Band gap across crystals of space group R-3c: search for a target value

This search looks through 12 crystals of space group R-3c for a band gap of 3.5 eV, within 0.1 eV. I ran r2SCAN+D4 calculations in VASP for one candidate after another. All structures used here had first been relaxed with PBEsol.

The table below lists the mean atomic mass of each candidate, which was already known.

| candidate | mean atomic mass (u) |
|---|---|
| Li2Br3 | 50.72 |
| LiBiS3 | 62.42 |
| ZnCO3 | 25.08 |
| Al2S3 | 30.03 |
| AlBiO3 | 56.79 |
| In2Se3 | 93.31 |
| LiBiSe3 | 90.57 |
| Lu2S3 | 89.22 |
| Al2Se3 | 58.18 |
| Al2Te3 | 87.35 |
| AlInO3 | 37.96 |
| CdCO3 | 34.48 |

For crystals of space group R-3c, earlier results show that a higher mean atomic mass mostly goes with a smaller band gap, and I choose the next candidate on that basis.

1. I started with ZnCO3 and obtained 4.3 eV.
2. The result is above the target. Next came CdCO3, with a higher mean atomic mass of 34.48 u, which gave 3.5 eV.

That matches the target of 3.5 eV within the tolerance, so this is the crystal I was after.